**Search among films with (110) faces for a crystal with a set density of states near the Fermi level**

Among 9 films with (110) faces, a crystal with a density of states near the Fermi level of 0.359 states/eV per atom, within 0.040 states/eV per atom, is sought. Candidates are calculated one after the other with PBE in CP2K. The following table lists the mean nearest-neighbour distance of the candidates, taken from earlier calculations.

```
candidate      crystal structure                    film  mean nearest-neighbour distance (Å)
Ta(110)                      bcc                  14.1 Å                                 2.81
W(110)                       bcc                  11.3 Å                                 2.70
AlCo2Ge(110)                   –  8 Å, Ge at the surface                                 2.45
NiPdSi2(110)              P2_1/m                   8.6 Å                                 2.29
TiAlCoRh(110)               P4mm                   4.2 Å                                 2.45
Pt(110)                      fcc                   5.6 Å                                 2.71
HfCo2Sn(110)                   –  9 Å, Sn at the surface                                 2.61
TiN(110)               rock salt                   6.0 Å                                 2.01
WO2(110)                P4_2/mnm                  14.0 Å                                 1.96
```

Among films with (110) faces, a larger mean nearest-neighbour distance has mostly been found together with a higher density of states near the Fermi level in earlier results. The choice of the next candidate is guided by this.

1. A first calculation was made for Ta(110), giving 1.297 states/eV per atom.
2. The last result lies above the target, which points to a crystal with a smaller mean nearest-neighbour distance. NiPdSi2(110), at 2.29 Å, produces 0.363 states/eV per atom.

This is the crystal that was looked for, and no further candidates are examined. In total, two runs were required.